On the biaxial strain in the (0001) plane required for a chosen density in NbMoN2 (P-3m1)

This search looks for the biaxial strain in the (0001) plane at which the density of NbMoN2 (P-3m1) equals 8.71 g/cm³, with a tolerance of 0.03 g/cm³. The calculations are done with AM05 in SIESTA. Only the settings -2, -1, 0, +1 and +2 % can be computed.

Run one is made at +2 % and gives 8.59 g/cm³. The current result is too low, and stretching a crystal usually lowers its density. This points to 0 % as the next setting. The run there gives 8.85 g/cm³. A straight line through the last two runs reaches the target at about +1.1 %. The nearest available setting is +1 %, which gives 8.72 g/cm³. This meets the tolerance. The search is complete.